### Films that contain chlorine with a desired electron affinity

Which of 10 films that contain chlorine has an electron affinity of 4.958 eV, within 0.100 eV? We calculate the electron affinity one candidate at a time with PBE in ABINIT. Previously calculated band gaps of the candidates are given below.

| candidate | crystal structure | film | band gap (eV) |
|---|---|---|---|
| Sr3Cl2F4(111) | – | 10 Å, Cl at the surface | 5.4 |
| CsRbPtCl6(110) | F-43m | 14.7 Å | 1.9 |
| KCl(110) | CsCl type | 16.3 Å | 4.2 |
| BaHCl(100) | P4/nmm | 11.1 Å | 3.5 |
| Cs2SnCl6(111) | Fm-3m | 12.4 Å | 2.7 |
| CsClO3(100) | Pmn2_1 | 16.4 Å | 5.2 |
| CaHCl(11-20) | P6_3/mmc | 7.7 Å | 3.3 |
| Li5I3Cl2(110) | – | 11 Å, Cl at the surface | 2.9 |
| KAlClF3(100) | – | 7 Å, Cl at the surface | 5.1 |
| Li4AgCl5(100) | I4/mmm | 7.5 Å | 3.1 |

The choice is guided by earlier results for films that contain chlorine: those with a larger band gap mostly have a smaller electron affinity. First, KAlClF3(100) is calculated: 2.676 eV. This is too low, so a crystal with a smaller band gap follows: Li4AgCl5(100) (3.1 eV), giving 3.178 eV. The result falls short of the target. Next is CsRbPtCl6(110), with a smaller band gap of 1.9 eV, which yields 4.894 eV. After three runs, CsRbPtCl6(110) gives 4.894 eV and meets the target.